### Cohesive energy across crystals that contain gallium: progress toward a match

Which of 13 crystals that contain gallium has a cohesive energy of 2.954 eV/atom, within 0.060 eV/atom? To answer this, we calculated the cohesive energy of the candidates one at a time, with r2SCAN in VASP 6.6.1.

As a starting point, the volume per atom of each candidate, obtained in earlier calculations, is given in the table below.

```
candidate    structure  volume per atom (Å³)
GaAgSe2          P-4m2                 24.81
GaP        zinc blende                 20.26
Ga2Se3            Imm2                 25.27
GaN           wurtzite                 11.44
Ga2S3             Imm2                 21.87
GaAgO2            P3m1                 11.61
GaN          rock salt                  9.42
GaP           wurtzite                 20.23
GaAlN2          Pmc2_1                 10.91
GaAs       zinc blende                 22.76
GaSb       zinc blende                 28.87
Ga2Te3            Imm2                 32.23
GaAs          wurtzite                 22.75
```

Since earlier work on crystals that contain gallium found that a larger volume per atom usually accompanies a lower cohesive energy, the candidates were chosen with this in mind. For GaAs (zinc blende), the first candidate, the cohesive energy turned out to be 3.311 eV/atom. The result was too high. We therefore chose a candidate with a larger volume per atom, Ga2Se3 with 25.27 Å³, and obtained 3.345 eV/atom. Against our expectation, Ga2Se3 took us further from the target, which shows that the volume per atom is not the only factor involved. The search went on nonetheless. Since the value lay above the target, the next candidate was GaSb, which has a larger volume per atom of 28.87 Å³, and its calculation returned 2.915 eV/atom. That matches the target of 2.954 eV/atom, and the search was complete.